## Finding the pressure at which K3Bi (Fm-3m) reaches a target lattice parameter a

The question addressed is which pressure gives K3Bi (Fm-3m) a lattice parameter a of 8.434 Å to within 0.010 Å. The answer comes from a series of MACE-MPA-0 calculations in MACE 0.3.16. The available settings are 0, 0.5, 1 and 1.5 GPa, and runs at any other setting are not possible.

A first calculation at 0.5 GPa yields 8.518 Å. It is known that pressure usually shortens the lattice parameters. With the value so far too high, the workflow continues on the side this indicates and calculates 1 GPa, which yields 8.430 Å. The value is close enough to the target, and the workflow ends the search at this point.